To find which of 9 crystals of four elements reaches an effective electron mass of 0.41 mₑ within 0.01 mₑ, calculations with PBEsol in PySCF 2.15.1 are made candidate by candidate. All structures had first been relaxed with PBE.

Values of the minimum direct gap for all candidates are available from earlier calculations and appear below.

```
candidate	structure	minimum direct gap (eV)
Sr2TiPbO6	P4/mmm	0.8
HfTiPb2O6	R3m	2.7
Al5SbAs3P	Imm2	1.0
ZrHfSn2O8	Cmm2	2.3
Al4SbAsP2	Amm2	0.5
ScTaPb2O6	Pmm2	2.6
Zn2CdHgS4	P3m1	0.5
SrSn2PbO6	P4/mmm	1.6
ZrHfGe2O8	Cmm2	2.2
```

Since earlier results for crystals of four elements show a larger minimum direct gap mostly going with a larger effective electron mass, the candidates are chosen accordingly.

Calculated first, Al4SbAsP2 gives 0.28 mₑ. The value falls short, so the choice falls on a larger minimum direct gap: Al5SbAs3P (1.0 eV) yields 0.20 mₑ. With Al5SbAs3P, the result moved further from the target, against the guide, so the minimum direct gap alone does not settle the matter. The search goes on. Next, because the value is too low, comes SrSn2PbO6, whose minimum direct gap of 1.6 eV is larger. Its result is 0.19 mₑ. Contrary to the rule of thumb, SrSn2PbO6 moved the result away from the target. The minimum direct gap therefore does not decide everything, and the search continues. Since the result is too low, the next candidate has a larger minimum direct gap. This is ZrHfSn2O8, at 2.3 eV, and it gives 0.41 mₑ. The crystal thus meets the target within the tolerance, and the search ended.